The task is to find the biaxial strain in the plane normal to [111] that brings the volume per atom of Pt (fcc) to 15.16 Å³ within 0.01 Å³. To this end, calculations were performed with r2SCAN in the unnamed plane-wave code. Only the settings -2.5, -2.08, -1.67, -1.25, -0.83, -0.42 and 0 % are open to calculation in the present work.

The initial run was made at 0 % and produced 15.31 Å³. The value obtained so far is too high. Since stretching a crystal usually gives it more volume, the next run was made at -1.25 %, which gives 15.16 Å³. This value agrees with the target of 15.16 Å³ within the tolerance, and the search ends here.